Selection from crystals of space group F-43m for a given Fermi velocity

Goal: among 8 crystals of space group F-43m, one with a Fermi velocity of 1.858 ×10⁵ m/s, within 0.300 ×10⁵ m/s. Candidates run one by one with PBEsol in GPAW.

From earlier calculations, the candidates have the following volumes per atom.

```
candidate  volume per atom (Å³)
MgZnAgSn                  19.21
MgGaAgPt                  15.92
Li2CuSn                   15.12
MgZnAgSi                  16.43
NbMnTlCo                  14.80
MgZnAgGe                  17.32
AlCoCuRh                  12.17
AlAgRhRu                  14.29
```

Earlier results for crystals of space group F-43m show that those with a larger volume per atom mostly have a higher Fermi velocity. This guides the choice.

The first candidate, MgZnAgSn, gives 10.364 ×10⁵ m/s. To bring the result down, NbMnTlCo was tried, having a smaller volume per atom of 14.80 Å³. It gives 1.913 ×10⁵ m/s. That meets the target. The search ends with this crystal after two runs.